To find a crystal with a maximum zone-centre phonon frequency without LO shift of 387 cm⁻¹ (within 80 cm⁻¹) among 9 crystals of space group I4_1md, I ran PBEsol calculations in VASP, one candidate after another. The candidates' volumes per atom, from calculations done earlier, are set out in this table:

| candidate | volume per atom (Å³) |
|---|---|
| WAs | 16.0 |
| MoP | 14.2 |
| In2Se3 | 33.5 |
| SiCO4 | 9.5 |
| SiGeO4 | 8.6 |
| PtH4 | 7.7 |
| HfSiO4 | 10.1 |
| NbP | 15.5 |
| TaAlO4 | 10.3 |

Earlier results for crystals of space group I4_1md show that those with a larger volume per atom mostly have a lower maximum zone-centre phonon frequency without LO shift, and I used that to guide the choice. For HfSiO4, the first candidate, the maximum zone-centre phonon frequency without LO shift came out as 893 cm⁻¹. Too high, so I moved to a crystal with a larger volume per atom, namely NbP (15.5 Å³), which gave 392 cm⁻¹. So the answer is NbP, at 392 cm⁻¹, found in two runs.